### VPt2 (Immm): solving for the thickness of a film with (001) faces that yields a given density of states near the Fermi level

This search looks for the thickness of a film with (001) faces that brings the density of states near the Fermi level of VPt2 (Immm) to 1.160 states/eV per atom within 0.040 states/eV per atom, using CP2K with rev-vdW-DF2. You can choose from 4.2, 8.4, 12.6 and 16.8 Å. Other settings cannot be run.

The first run, at 8.4 Å, gives 1.277 states/eV per atom.

Too high so far. A second run at 12.6 Å will show which direction to take, and it gives 1.149 states/eV per atom. The result falls within the tolerance, which completes the search.